At which pressure does the lattice parameter a of TiC (rock salt) come to 4.266 Å, within 0.002 Å? This is determined by calculations with GFN1-xTB in tblite 0.8.0. The available settings are limited to 0, 2.5, 5 and 10 GPa, and no runs are possible in between.

At 0 GPa, the first calculation yields 4.280 Å.

Status: the value is too high. It is known that pressure usually shortens the lattice parameters. Setting 5 GPa lies on the side this indicates, and its result is 4.255 Å.

Fitting a straight line to the last two results puts the target near 2.8 GPa. A run at 2.5 GPa, the nearest available setting, yields 4.267 Å.

The search ends here, since the result is close enough to the target. Total: three runs.